Longitudinal speed of sound as a selection criterion for crystals of space group P4mm

A crystal is sought among 14 crystals of space group P4mm whose longitudinal speed of sound lies within 0.030 km/s of 2.541 km/s. The candidates are calculated in turn with PET-OMat-S, run in UPET 0.3.1. The mean nearest-neighbour distance of each candidate is known from earlier calculations and is listed below.

| candidate | mean nearest-neighbour distance (Å) |
|---|---|
| MgFeCuMo | 2.6116 |
| CoNi4Pd2Pt | 2.5232 |
| TiTaCoRu | 2.6415 |
| V2CrWN2 | 2.0301 |
| FeCoSiGe | 2.4264 |
| Al3FeNi3Ag | 2.4896 |
| Ru4SbP | 2.3776 |
| Hf2CrWN2 | 2.1686 |
| Cd2Fe3Ni3C2 | 2.0809 |
| AlCuIrRu | 2.5657 |
| FeCoNi2 | 2.4716 |
| ScTaFeCo | 2.6402 |
| NaYInAg | 3.1692 |
| Ti3TaNb4Ru8 | 2.6873 |

For crystals of space group P4mm, earlier results suggest that a larger mean nearest-neighbour distance usually comes with a lower longitudinal speed of sound, so the choice follows that trend.

1. We start with Cd2Fe3Ni3C2, which gives 5.521 km/s.
2. This is too high, so a crystal with a larger mean nearest-neighbour distance is taken next: Ti3TaNb4Ru8, with 2.6873 Å. It gives 5.625 km/s.
3. The rule of thumb fails for Ti3TaNb4Ru8, whose result moved away from the target. The mean nearest-neighbour distance is a guide, not a complete description, and further candidates are needed. Since the value exceeds the target, we turn to a crystal with a larger mean nearest-neighbour distance, NaYInAg (3.1692 Å). Its result is 2.522 km/s.

This crystal is the one sought, and the search ends.